Among 9 crystals that contain barium, one with an elastic constant C12 of 22 GPa is sought, within 2 GPa. The candidates are calculated one by one with PBE in the unnamed code. For reference, the table gives the formation energy of all candidates. The numbers are from earlier calculations.

```
candidate  structure  formation energy (eV/atom)
BaCaNCl          R3m                       -1.42
Ba2TiPbO6       P4mm                       -2.38
BaEu3O4        Pm-3m                       -2.65
BaSc4Si3      P4/mmm                       -0.51
Ba2ZrPbO6     P4/mmm                       -2.47
Ba2HfPbO6     P4/mmm                       -2.48
Ba2MnHgS4     P4/mmm                       -1.22
BaCa4Si3      P4/mmm                       -0.39
Ba2TiPbO6     P4/mmm                       -2.34
```

The choice of candidate relies on earlier results for crystals that contain barium. In those results, the elastic constant C12 is mostly lower where the formation energy is higher. For BaSc4Si3, the first candidate, the elastic constant C12 is 46 GPa. This is too high. So a crystal with a higher formation energy is next: BaCa4Si3, with -0.39 eV/atom. It gives 23 GPa. This crystal reaches 22 GPa within the tolerance. The search stops here.